Among 11 crystals of space group R3m that contain oxygen, a crystal with an effective electron mass of 0.31 mₑ, within 0.02 mₑ, is sought. Candidates are calculated one after the other with PBEsol in VASP 6.6.1. Values of minimum direct gap from earlier calculations are given below for each candidate.

| candidate | minimum direct gap (eV) |
|---|---|
| CaSn2PbO6 | 1.308 |
| ZrSnO3 | 2.673 |
| MgAl3GaCdO8 | 3.115 |
| LuGaO3 | 1.383 |
| KCNO | 4.684 |
| Ca2ZrSnO6 | 3.549 |
| AlInCdO4 | 1.086 |
| InAsO3 | 3.056 |
| LiMg5O3F5 | 3.931 |
| Sc2Zn3O6 | 1.952 |
| KNO3 | 2.966 |

Among crystals of space group R3m that contain oxygen, a larger minimum direct gap has mostly been found together with a larger effective electron mass in earlier results. The choice of the next candidate is guided by this. A first calculation was made for KNO3, giving 2.62 mₑ. The last result lies above the target, which points to a crystal with a smaller minimum direct gap. AlInCdO4, at 1.086 eV, produces 0.21 mₑ. A linear estimate from the last two results places the target near a minimum direct gap of 1.164 eV. The closest remaining candidate is CaSn2PbO6, at 1.308 eV, for which 0.25 mₑ was obtained. From a straight line through the last two points, the target is expected at a minimum direct gap of about 1.641 eV. The run was made for LuGaO3, whose minimum direct gap of 1.383 eV is closest, giving 0.24 mₑ. The result for LuGaO3 moved away from the target, against the rule of thumb, so the minimum direct gap is evidently not all that counts. The search was continued. To bring the result up, a candidate with a larger minimum direct gap is needed. The next calculation is for Sc2Zn3O6, with a minimum direct gap of 1.952 eV, and gives 0.32 mₑ. This is the crystal that was looked for, and no further candidates are examined. In total, five runs were required.